Calculations in VASP 6.6.1 with r2SCAN+rVV10 give the density of one candidate at a time. The search covers 12 crystals that contain aluminium. The target is 5.79 g/cm³, within 0.20 g/cm³. We already have the mean atomic mass for all candidates:

\begin{tabular}{lrr}
\hline
candidate & structure & mean atomic mass (u) \\
\hline
TiAl & WC type & 37 \\
AlCo & CsCl type & 43 \\
Al2Ru & Pn-3m & 52 \\
ScAlH6 & Fm-3m & 10 \\
Al2GaN3 & Imm2 & 28 \\
Al2SbP3 & P-3m1 & 45 \\
Al2O3 & Pnnm & 20 \\
Al2TlAs3 & Cmmm & 81 \\
AlCo3 & Cu3Au type & 51 \\
AlAs & zinc blende & 51 \\
Al2O3 & P-3m1 & 20 \\
AlGa2P3 & Cmmm & 43 \\
\hline
\end{tabular}

For crystals that contain aluminium, earlier results help. When the mean atomic mass is higher, the density is mostly higher as well. The choice follows this trend.

1. The first candidate is Al2GaN3. Its density comes out at 4.29 g/cm³.
2. The value is below the target. Next is Al2SbP3, with a higher mean atomic mass of 45 u. It gives 4.15 g/cm³.
3. This goes against the rule of thumb. Al2SbP3 moved the result away from the target. Other factors matter besides mean atomic mass. The search continues. To raise the value, the next candidate is Al2Ru, with a higher mean atomic mass of 52 u. Its result is 3.43 g/cm³.
4. Al2Ru did not follow the trend. Its result lies further from the target. Clearly mean atomic mass is only part of the picture. The search goes on. Since the result is too low, the next candidate has a higher mean atomic mass. Al2TlAs3, with 81 u, gives 5.91 g/cm³.

Close enough. This is the crystal with a result near 5.79 g/cm³, and no more candidates are needed.